### Searching films with (110) faces for a chosen electron affinity

The aim is to find, among 9 films with (110) faces, one with an electron affinity of 3.311 eV, within 0.050 eV. Candidates are calculated one after another with HSE06 in VASP. The structures come from an earlier relaxation with PBEsol.

The band gap of each candidate is known from earlier calculations:

| candidate | crystal structure | film | band gap (eV) |
|---|---|---|---|
| Lu2Si2O7(110) | C2/m | 5.3 Å | 5.19 |
| InTe(110) | C2/m | 16.6 Å | 0.54 |
| ZnSe(110) | zinc blende | 8.0 Å | 3.04 |
| PbCl2(110) | fluorite | 12.2 Å | 4.26 |
| ZnS(110) | zinc blende | 11.4 Å | 3.64 |
| GaAs(110) | zinc blende | 8.0 Å | 1.67 |
| ScAlN2(110) | P4/mmm | 8.6 Å | 2.52 |
| Si3Ge2(110) | C2/m | 7.7 Å, H-capped | 2.19 |
| Mg3BrF5(110) | – | 10 Å, Br at the surface | 2.37 |

The search relies on a trend seen in earlier results for films with (110) faces. Those with a larger band gap mostly have a smaller electron affinity.

First comes InTe(110), with an electron affinity of 4.902 eV. The value lies above the target, so the next candidate needs a larger band gap. ZnSe(110), with 3.04 eV, gives 3.286 eV. That matches the target of 3.311 eV, so this is the crystal sought. The search stops here.